Which pressure brings In4SbAsP2 (P-4m2) to the target density?

We want the pressure that brings the density of In4SbAsP2 (P-4m2) to 5.683 g/cm³, allowing 0.020 g/cm³ either way. Calculations with GFN1-xTB in tblite settle this. Calculations are only available at the following settings: 0, 2, 4, 6 and 8 GPa.

We start at 0 GPa, which gives 5.201 g/cm³. With the value too low at this point, the physics helps: pressure raises the density. Following that, the next setting is 2 GPa, which gave 5.365 g/cm³. Drawing a straight line through the last two results puts the target at about 5.9 GPa. We run at 6 GPa, the closest setting available, and get 5.640 g/cm³. The direction was right, the distance too short. A run further along at 8 GPa gives 5.759 g/cm³. Neither 6 GPa nor 8 GPa gets within the tolerance of the target, although 5.683 g/cm³ sits between their results and the two settings are neighbours. The closer result belongs to 6 GPa, at 5.640 g/cm³. Drawing a straight line between the two results, the target would be reached at about 6.7 GPa.